Target: a volume per atom of 17.64 Å³ for ZrTaGe2 (Pmm2), within 0.01 Å³. The setting varied is strain along [010] under uniaxial stress, and each run is carried out with PBEsol in VASP. No intermediate settings are available, as runs are limited to -2.4, -1.6, -0.8 and 0 %.

The first run, at 0 %, gives 17.67 Å³. At this point the result is too high. It is known that stretching a crystal usually gives it more volume, so the search moves to -0.8 %, obtaining 17.64 Å³. This lies within the tolerance, so the search ends.